Finding the pressure at which GaAuTeS (R3m) reaches a target mean nearest-neighbour distance

The task is to find the pressure at which GaAuTeS (R3m) has a mean nearest-neighbour distance of 2.4088 Å, to within 0.0007 Å. Calculations with PBE+D3(BJ), performed in CP2K, provide the answer. The setup permits calculations at 0, 0.5, 1 and 1.5 GPa, and no other values can be chosen.

A first calculation is made at 0 GPa. The result is 2.4137 Å.

It is known that pressure usually brings the atoms closer together. With the present value too high, the search therefore continues with 1 GPa, and the result is 2.4042 Å.

A straight line through the last two runs reaches the target at about 0.52 GPa. The nearest available setting is 0.5 GPa, which gives 2.4089 Å.

With this value the target of 2.4088 Å is met within the tolerance, and the search is finished.